# Screening films that contain arsenic by ionisation energy

An ionisation energy of 5.087 eV, within 0.030 eV, is wanted from one of 9 films that contain arsenic. Calculations with PBEsol in VASP test the candidates one after another. Earlier calculations give the band gap of each candidate:

```
candidate           crystal structure                    film  band gap (eV)
Mg5Si5As8P2(11-20)                  –  10 Å, P at the surface            0.5
Al2B2SbAs3(010)                    Cm                   9.3 Å            0.4
Ga3SbAs2(100)                      C2                  12.4 Å            0.6
Ag3AsS4(100)                   Pmn2_1                  11.6 Å            0.9
AlGa2In2As5(11-20)                R3m                   8.2 Å            1.0
GaIn2SbAs2(010)                    Cm                   4.3 Å            1.3
In3SbAsP(11-20)                  P3m1                   4.4 Å            1.4
Ga3InAs4(010)                      Cm                   4.1 Å            1.7
Ga4CdAs4S(11-20)                  R3m                   4.0 Å            1.7
```

Among films that contain arsenic, those with a larger band gap mostly have a higher ionisation energy, according to earlier results. The search follows this. First comes GaIn2SbAs2(010), with a result of 5.011 eV. This lies below the target. We move to a larger band gap and pick In3SbAsP(11-20) (1.4 eV). It gives 5.095 eV. This crystal fits. No further candidate is needed.